The aim here is to find which of 12 crystals that contain bismuth has a formation energy of -0.31 eV/atom within 0.04 eV/atom, calculating the formation energy with LDA in CP2K for one candidate at a time.

The following table gathers the volume per atom of the candidates, taken from earlier calculations.

| candidate | volume per atom (Å³) |
|---|---|
| Bi4Te4SeS (P2/m) | 30.700 |
| InCuBi (I4mm) | 21.703 |
| Co2CuBiO4 (C2/m) | 10.952 |
| TiCoBi (half-Heusler) | 17.154 |
| AlGaInBiSb4 (I-4) | 32.737 |
| Ge2BiSbTe5 (Cm) | 30.452 |
| BiSbTe2Se (P2_1/m) | 30.415 |
| CdBiS2Cl (Pnma) | 22.805 |
| AlGa3Bi3N (Pmm2) | 24.110 |
| GeBiSbTe4 (I-4m2) | 31.224 |
| SnBiSbTe4 (I-4m2) | 33.202 |
| LaAl2BiO6 (P4/nbm) | 10.527 |

For crystals that contain bismuth, previous results indicate that the formation energy is mostly higher when the volume per atom is larger, and the search made use of this.

1. Starting with Co2CuBiO4, the calculation yields -1.04 eV/atom.
2. Being too low, the result leads to TiCoBi, a candidate with a larger volume per atom of 17.154 Å³. Its calculation gives -0.33 eV/atom.

This is the crystal that was sought, and the search ends here.